### Search for the strain along [100] under uniaxial stress that yields a target uniaxial stress in Cd5HgSe6 (Cm)

For Cd5HgSe6 (Cm), the strain along [100] under uniaxial stress yielding a uniaxial stress of −0.8 GPa to within 0.1 GPa is sought. SevenNet-l3i5+D3(BJ) calculations with SevenNet are used for this purpose. The search was confined to the discrete settings -2.4, -1.2, +1.2 and +2.4 %.

An initial run at +2.4 % yields 0.9 GPa.

The current value was too high. Given that more stretching needs more tensile stress, a run at +1.2 % was carried out, and 0.4 GPa was found.

A linear estimate from the last two runs places the target near −1.7 %, so the closest available setting, −1.2 %, is used next and yields −0.4 GPa.

From a straight line through the two most recent results, the target is expected at about −2.4 %. At −2.4 %, the nearest available setting, −0.8 GPa is obtained.

The target of −0.8 GPa is thus met within the tolerance, and no further runs were required.